The formation energy of crystals of space group I4mm and the search for a target value

The question is which of 16 crystals of space group I4mm reaches a formation energy of -2.6111 eV/atom, to within 0.1000 eV/atom. Each candidate is calculated in turn using PBEsol in the unnamed code. Values of mean nearest-neighbour distance from earlier calculations are collected for all candidates in the following table.

\begin{tabular}{lr}
\hline
candidate & mean nearest-neighbour distance (Å) \\
\hline
SrZnRuO4 & 1.960 \\
Fe2Si3Ge & 2.340 \\
LaNi2SiBi & 2.510 \\
HfTiSn2O6 & 2.000 \\
Mg2ZrTiO6 & 1.915 \\
BaGa3Cu & 2.683 \\
Cs2PtCl5F & 2.514 \\
MgGa3Pt & 2.584 \\
TaVS5 & 2.210 \\
TaNbO5 & 1.903 \\
TaVO5 & 1.796 \\
TiGeTeO2 & 2.231 \\
Ba3ZrOsO7 & 2.204 \\
FeCoNi & 2.451 \\
TaVSe5 & 2.332 \\
Ti3TaGe2 & 2.611 \\
\hline
\end{tabular}

Among crystals of space group I4mm, a larger mean nearest-neighbour distance has mostly come with a higher formation energy in earlier results. The search used this to decide which candidate to try.

1. Cs2PtCl5F is calculated first, with a result of -1.4857 eV/atom.
2. Because this is too high, we move to a smaller mean nearest-neighbour distance and calculate Ba3ZrOsO7, whose mean nearest-neighbour distance is 2.204 Å. This gives -2.6079 eV/atom.

The search stopped here, since this crystal gives the required value within the tolerance.